Searching films with (010) faces for a wanted surface energy

This entry follows a search through 12 films with (010) faces for a surface energy of 0.877 J/m², within 0.080 J/m². Each candidate is calculated in turn with PET-OMat-S+D3(BJ), using UPET 0.3.1.

Here is the mean nearest-neighbour distance for each candidate, taken from earlier calculations.

```
candidate        crystal structure    film  mean nearest-neighbour distance (Å)
CsRbSiI5Br(010)               Imm2  11.9 Å                                2.889
Al3InSb2P2(010)                 Cm   4.2 Å                                2.421
AlGaInP3(010)                   Cm   6.0 Å                                2.374
TaVO5(010)                  P2_1/m   9.3 Å                                1.808
Sc4InN5(010)                  Immm   4.6 Å                                2.177
Al2In3SbP4(010)                 Cm   4.1 Å                                2.432
NbVO5(010)                      Cm   9.3 Å                                1.767
AlInAsP(010)                    Pm  14.3 Å                                2.434
Ba3Zn2As4(010)                C2/m   6.8 Å                                2.697
Li2TiO3(010)                  C2/c   4.3 Å                                1.908
Al4GaSb4As(010)                 Cm   8.7 Å                                2.579
MgZn3O4(010)                  Amm2   4.0 Å                                1.930
```

For films with (010) faces, earlier results point to a rule: a larger mean nearest-neighbour distance usually means a lower surface energy. That guides the choice of candidates.

A first calculation for Sc4InN5(010) gives a surface energy of 1.467 J/m².

That is too high, so next comes a crystal with a larger mean nearest-neighbour distance: AlInAsP(010), at 2.434 Å. It gives 0.825 J/m².

That fits, so the search stops with this crystal.